The task is to find the biaxial strain in the (001) plane at which Mo4SiGe7 (Pm) has a volume per atom of 16.3 Å³. A result within 0.1 Å³ counts. We use PET-OMAD-S in UPET 0.3.1. Runs are possible at 0, +1.5, +3 and +4.5 %, and at no other setting.

We start at 0 %. The result is 15.3 Å³. We are too low at the moment. Recall that stretching a crystal usually gives it more volume. This points us to +1.5 %, which gives 15.6 Å³.

From a straight line through the last two results, we expect the target near +5.0 %. The nearest setting on offer is +4.5 %. There we get 16.3 Å³. The result lies within the tolerance. The search is over after three runs.